## Li6ZnO4 (P4_2/nmc): band gap against biaxial strain in the (001) plane

For Li6ZnO4 (P4_2/nmc), the band gap should be 5.206 eV, within 0.008 eV. Which biaxial strain in the (001) plane gives this? HSE06@PBE calculations in GPAW 26.7.0 are used to find out. The structures come from an earlier relaxation with PBE. The choice of setting is limited to 0, +0.5, +1 and +1.5 %.

The calculation at +1.5 % comes first. It gives 5.155 eV. The first run sat at an end of the range. Its value was too low. So only the settings on one side are left. We try +0.5 % next and get 5.261 eV. The last two runs give a straight line. It reaches the target at about +1.02 %. We run at +1 %, the nearest setting, and get 5.207 eV. This meets the target 5.206 eV. No further runs are needed.

For reference, the table below shows each run in turn.

| strain (%) | band gap (eV) |
|---|---|
| 1.5 | 5.155 |
| 0.5 | 5.261 |
| 1 | 5.207 |